The volume per atom of Hf3N2O3 (Cmcm) as a function of strain along [001] under uniaxial stress

This exercise finds the strain along [001] under uniaxial stress giving Hf3N2O3 (Cmcm) a volume per atom of 14.325 Å³, within 0.008 Å³. All runs are MACE-MPA-0 calculations in MACE 0.3.16. Only the settings 0, +0.75, +1.5 and +2.25 % are available for runs.

The first run, at +0.75 %, gives 14.220 Å³. So far the result is too low. We know that stretching a crystal usually gives it more volume. This points to +2.25 % as the next setting, which gives 14.330 Å³. The deviation from the target of 14.325 Å³ is within the tolerance, so no further runs are needed. For exactly 14.325 Å³, interpolation between the runs gives a setting of about +2.182 %.